This search aims to find the pressure at which NaAuRe2O8 (I-4) attains a minimum direct gap of 1.106 eV, to within 0.009 eV, using PBEsol calculations in the unnamed code. Only the settings 0, 1.5, 3, 4.5 and 6 GPa were available for the calculations, and any answer must be drawn from them.

We begin at 0 GPa, which yields 1.240 eV. With the first run at a limit of the range and its value too high, the search could move in one direction only. It turned next to 1.5 GPa, and the result was 1.187 eV.

The direction was right, the distance not yet sufficient, so the next run at 4.5 GPa gives 1.103 eV. This meets the target of 1.106 eV within the tolerance, and the search stops.